At what shear strain between [001] and [110] does the minimum direct gap of BaTiO3 (cubic perovskite) come to 1.782 eV? A result within 0.009 eV is accepted, and each run is made with PBE in Quantum ESPRESSO. Only a limited set of settings is available for the calculations, namely 0, +1.2, +2.4 and +3.6 %.

A starting value of 1.897 eV is obtained at 0 %. The first run was made at the extreme setting, and the value obtained is too high. Only settings on one side remain, so +1.2 % is taken next. It gives 1.842 eV. Drawing a straight line through the two most recent results places the target at about +2.5 %. The calculation is carried out at +2.4 %, the setting closest to this, giving 1.785 eV. The target of 1.782 eV is thus met within the tolerance, and the search is complete after three runs.